This entry determines, by calculations with HSE06 in VASP 6.6.1, the shear strain between [010] and [001] that brings the band gap of Ge4Te3Se (Cm) to 0.609 eV within 0.005 eV. Results can be obtained at 0, +1.8, +3.6 and +5.4 % and at no other setting.

The initial run is made at 0 % and gives 0.619 eV.

At the extreme setting used first, the value was too high. This leaves only the settings on one side to be tried. The run at +1.8 % gives 0.593 eV.

Settings 0 % and +1.8 %, which are neighbours, give results either side of 0.609 eV, and neither lies within the tolerance, so no setting is found. The closest result is that of 0 %, namely 0.619 eV. A straight-line estimate puts the target at about +0.7 %.